# Screening crystals that contain germanium for a given minimum direct gap

The question is which of 9 crystals that contain germanium has a minimum direct gap within 0.10 eV of 0.80 eV. Calculations with PBE in VASP 6.6.1 are made for one candidate after another.

The candidates are listed below together with their mean nearest-neighbour distance. Each value is taken from earlier calculations.

\begin{tabular}{lr}
\hline
candidate & mean nearest-neighbour distance (Å) \\
\hline
HfGeN2 (R-3m) & 2.2837 \\
Li2Ga2SiGe3O12 (P1) & 1.7744 \\
Ge3SnSe3S (R3m) & 2.7056 \\
HfGeSn2O8 (P2/m) & 2.0153 \\
NaGe (I4\_1/acd) & 2.6736 \\
Si5Ge2 (Imma) & 2.3854 \\
ZrHfGe2O8 (P2) & 1.9318 \\
K2Ag2GeSe4 (Fddd) & 2.6563 \\
ZrHfGe2O8 (C222) & 1.9510 \\
\hline
\end{tabular}

Earlier results for crystals that contain germanium point to a relation between mean nearest-neighbour distance and minimum direct gap. A larger mean nearest-neighbour distance mostly comes with a smaller minimum direct gap. The search is guided by this relation. The first candidate, ZrHfGe2O8 (C222), gives 2.82 eV. The result is above the target. The next candidate, K2Ag2GeSe4, has a larger mean nearest-neighbour distance of 2.6563 Å and gives 1.11 eV. Since the result is too high, Ge3SnSe3S is chosen next for its larger mean nearest-neighbour distance of 2.7056 Å. It yields 0.41 eV. A result that is too low calls for a smaller mean nearest-neighbour distance. The candidate NaGe has 2.6736 Å. It yields 0.76 eV. The result meets the target of 0.80 eV within the tolerance. This crystal is the one sought, and the search ends after four runs.